Task: among 12 crystals of space group I-4m2 that contain sulfur, find one with a Debye temperature of 270.8 K ± 9.0 K. Candidates are calculated one by one with PBEsol in the unnamed code.

The candidates are listed with their known mean atomic masses:

| candidate | mean atomic mass (u) |
|---|---|
| ZrHfSi2S8 | 48.53 |
| Zn3Be2SeS4 | 42.14 |
| Zn3Cd2SeS4 | 62.82 |
| Mg2Zn3SeS4 | 45.20 |
| ZnHg4S5 | 102.80 |
| Mg2Zn2CdS5 | 45.21 |
| Hg5Se2S3 | 125.71 |
| Cd3Hg2SeS4 | 94.56 |
| Al2CuAsS2 | 42.76 |
| Cd5Se2S3 | 81.62 |
| Cd5S4O | 70.63 |
| Zn5Se2S3 | 58.10 |

Previous results show that, for crystals of space group I-4m2 that contain sulfur, the mean atomic masses and Debye temperatures mostly move in opposite directions: a higher mean atomic mass goes with a lower Debye temperature. The choice was made accordingly.

The search begins with Hg5Se2S3, which gives 155.8 K. To raise the value, Cd3Hg2SeS4 is calculated (mean atomic mass 94.56 u, lower): 185.4 K. The value falls short of the target. A lower mean atomic mass is chosen, that of Cd5S4O (70.63 u), giving 212.4 K. Since the result is too low, ZrHfSi2S8 follows, its mean atomic mass being lower at 48.53 u. It gives 405.7 K. From a straight line through the latest two points, a mean atomic mass of about 63.95 u is expected. Zn3Cd2SeS4 (62.82 u) is calculated next: 268.7 K. This result meets the target of 270.8 K, so the crystal sought has been found, after five runs.